Strain along [001] under uniaxial stress needed for a chosen volume per atom in CoNiSi2 (P2_1)

The aim here is to find the strain along [001] under uniaxial stress at which CoNiSi2 (P2_1) has a volume per atom of 11.003 Å³, give or take 0.006 Å³. Each run uses MACE-MPA-0 in MACE 0.3.16. Runs can be done only at -1, 0, +1 and +2 %, and at no other settings.

We start at 0 %, which gives 10.920 Å³. So far the result is too low, and stretching a crystal usually gives it more volume. That points to +2 %, and the run there gives 11.003 Å³. This is close enough to 11.003 Å³, and the search ends.